### Mean nearest-neighbour distance as a selection criterion within crystals that contain iridium

The question here is which of 15 crystals that contain iridium has a mean nearest-neighbour distance of 2.04 Å, within 0.01 Å. The mean nearest-neighbour distance was calculated with PET-OMAD-S in UPET 0.3.1, for one candidate at a time. Before the search, the mean atomic mass of each candidate was already available. It is listed below.

| candidate | mean atomic mass (u) |
|---|---|
| Al3Cu3Ir2 (P-6m2) | 82.00 |
| IrSn (NiAs type) | 155.47 |
| PtIrSi (half-Heusler) | 138.46 |
| AlCuIr (Imma) | 94.25 |
| Ti2IrMo (Heusler) | 95.98 |
| MgIr2O4 (spinel) | 67.53 |
| LiIn2Ir (Heusler) | 107.20 |
| IrSi (CsCl type) | 110.15 |
| TiNbAl3IrRu4 (Amm2) | 81.82 |
| PdIr (Pmmn) | 149.32 |
| TaIr5 (C2/m) | 190.34 |
| Al2PtIr (P4/mmm) | 110.32 |
| Ir2SiGe (Pmn2_1) | 121.29 |
| AgIr3 (P4/mmm) | 171.13 |
| Al2CuIr (P4/mmm) | 77.43 |

The choice is guided by earlier results for crystals that contain iridium: those with a higher mean atomic mass mostly also have a larger mean nearest-neighbour distance. For the first candidate, Al2CuIr, the calculation yields a mean nearest-neighbour distance of 2.57 Å. The value lies above the target. A crystal with a lower mean atomic mass is therefore next: MgIr2O4, whose mean atomic mass is 67.53 u. It gives 2.04 Å. That matches the target of 2.04 Å, so this is the crystal sought, found after two runs.